**Locating a crystal with a specified band gap among crystals that contain silicon**

Calculations with RPBE in GPAW 26.7.0 were made, one candidate at a time, to find which of 10 crystals that contain silicon reached a band gap of 0.59 eV, within 0.09 eV. These calculations were based on structures that had earlier been relaxed with PBEsol. The following table lists the known mean atomic mass of each candidate.

```
candidate	structure	mean atomic mass (u)
Ni2Ir2SiGe3	Pm	93.48
ZrSi3O8	P2/m	25.29
SiGePbN4	I2_12_12_1	51.99
HfSi3O8	P2/m	32.56
Cd2SiGeO6	R3	42.15
MgSiO3	R-3	20.08
WSi2C3	P3m1	46.01
SnSiO4	P-42_1m	35.13
PtSi	P4/nmm	111.58
Ni3Pd2Ir3Si8	Cm	74.39
```

For crystals that contain silicon, a higher mean atomic mass had mostly coincided with a smaller band gap in earlier results, so candidates were selected with this in mind.

The search began with Cd2SiGeO6, which gave 2.17 eV. To bring the value down, the search moved to a higher mean atomic mass: Ni3Pd2Ir3Si8, with 74.39 u, gave 0.00 eV. As the result lay below the target, SiGePbN4 was taken next for its lower mean atomic mass of 51.99 u, and it gave 0.60 eV. The search therefore ended with this crystal, which came within the tolerance of the target.